# Biaxial strain in the (0001) plane required for a chosen volume per atom in Mg3Zn2O5 (R-3m)

Using the unnamed code at the PBE level, we searched for the biaxial strain in the (0001) plane giving Mg3Zn2O5 (R-3m) a volume per atom of 9.531 Å³, within 0.040 Å³. We can carry out calculations at -4.5, -3, -1.5 and 0 %, and at no other settings.

At 0 % the result is 9.837 Å³. So far the result is too high, and stretching a crystal usually gives it more volume. That points to -1.5 %, which gives 9.619 Å³.

The result moved towards the target without reaching it. Going further, to -3 %, gives 9.401 Å³. 9.531 Å³ falls between the results for -3 % and -1.5 %, two adjacent settings, but neither result is within the tolerance, so no setting qualifies. The best is -1.5 %, with 9.619 Å³. A straight line between them meets the target at roughly -2.1 %.